# Adjusting strain along a shortest lattice vector under uniaxial stress to reach a set band gap for Sb2S3 (single layer)

Calculations with LDA in CP2K 2026.2 are used to find the strain along a shortest lattice vector under uniaxial stress at which the band gap of Sb2S3 (single layer) equals 0.56 eV to within 0.02 eV. No settings other than 0, +1.2, +2.4 and +4.8 % can be run.

The initial calculation is made at 0 % and returns 0.63 eV. With +1.2 %, the next run gives 0.56 eV. This follows from the first run, which used the outermost setting and returned a value that was too high, so only one side of the range was left to search. That meets the target of 0.56 eV within the set tolerance, so no further runs are needed.